### Nb3MoSeS7 (P3m1): solving for the biaxial strain in the (0001) plane that yields a given volume per atom

We want to find the biaxial strain in the (0001) plane at which Nb3MoSeS7 (P3m1) has a volume per atom of 18.92 Å³, give or take 0.02 Å³. The runs use PBE+D3(BJ) in VASP. The set of settings that can be run is fixed to 0, +0.5, +1 and +1.5 %.

We start at +0.5 % and get 18.78 Å³.
Running +1.5 % next gives 19.08 Å³. This setting was chosen because the value was too low and stretching a crystal usually gives it more volume.
From the last two runs, a linear estimate lands at about +0.97 %. The closest setting we have is +1 %. There the value is 18.93 Å³.
This is within the tolerance of the target, so the search stops here.